This section shows how the biaxial strain in the (0001) plane needed for a band gap of 0.68 eV in MoSeS (P3m1) can be found by calculation. We accept a deviation of 0.02 eV and use PBE+D3(BJ) in GPAW 26.7.0. Only the settings -0.75, 0, +0.75 and +1.5 % are available for the calculations.

Our starting point is 0 %, which gives 0.58 eV.

The value is below the target, but one run alone does not show which way to move. A second run at -0.75 % yields 0.69 eV.

Since this value is close enough to the target of 0.68 eV, the search is complete. It took two runs.